**Screening of point defects in crystals that contain sulfur for a target change in volume per atom**

The question addressed was which of 9 point defects in crystals that contain sulfur attains a change in volume per atom of -1.998 %, within 0.200 %. The change in volume per atom was calculated successively for single candidates, using rVV10 with the unnamed code. For each candidate, the distance to the site's neighbours was determined in earlier calculations. These values are listed in the following table.

| candidate | crystal structure | defect | mean distance to neighbours (Å) |
|---|---|---|---|
| W2Mo2Te5Se2S | Cm | P-doped, cell of 24 atoms | 2.434 |
| Ti2Sn3Se4S6 | P3m1 | As-doped, cell of 45 atoms | 2.747 |
| Mo4Te3Se4S | Pm | P-doped, cell of 24 atoms | 2.421 |
| HfTiSe2S2 | P3m1 | As-doped, cell of 24 atoms | 2.676 |
| MoTeS | P3m1 | 25% N | 2.126 |
| W2Mo2TeS7 | P3m1 | As-doped, cell of 36 atoms | 2.582 |
| Ge8Te3Se3S2 | Pm | 12.5% Bi | 3.081 |
| CrMo3Se4S4 | P3m1 | Sb-doped, cell of 36 atoms | 2.653 |
| Mo2Te3S | P3m1 | As-doped, cell of 24 atoms | 2.632 |

In earlier results for point defects in crystals that contain sulfur, candidates with a larger distance to the site's neighbours mostly showed a larger change in volume per atom as well. The search is directed accordingly.

1. The search was started with MoTeS with 25% N. Its change in volume per atom was found to be -4.696 %.
2. A result below the target was obtained, so P-doped W2Mo2Te5Se2S was selected, having a larger distance to the site's neighbours of 2.434 Å. The calculation gave -1.376 %.
3. Drawing a straight line through the previous two results pointed to a distance to the site's neighbours of about 2.376 Å. Among those left, P-doped Mo4Te3Se4S (2.421 Å) was closest. Its result was -2.112 %.

The target of -1.998 % is thus met within the tolerance, and the search is concluded after three runs.